For NiSi2 (fluorite), the question is what shear strain between [110] and [001] gives a mean nearest-neighbour distance of 2.2750 Å, within 0.0020 Å. Runs at different settings were calculated in CP2K 2026.2 with LDA. Calculations can only be carried out at the following settings: 0, +2.25, +4.5 and +6.75 %.

At 0 %, the first calculation gives 2.3111 Å.

Since the first result was too high and it came from the setting at the very end of the range, the search had to move in the only direction left. This led to +2.25 %, which gave 2.2984 Å.

From the last two runs, a straight line would reach the target near +6.4 %. Since the nearest available setting is +6.75 %, the next run uses it and gives 2.2741 Å.

This is within the tolerance of the target, so the search ends here.